Target: a transverse strain of 0.279 % ± 0.050 % for MnAu4O4 (I-42m), by adjusting the strain along [001] under uniaxial stress. Calculations: MACE-MPA-0, MACE. The calculations can be run at -1.5, -0.75, +0.75 and +1.5 % and at no other settings.

A first run at -1.5 % yields 0.509 %.
A crystal that is stretched in one direction usually shrinks across it. With the value so far too high, the search continues at -0.75 %, which yields 0.255 %.
The result lies within the tolerance, and the search ends after two runs.
Exactly 0.279 % would need about -0.821 %, interpolated from the runs.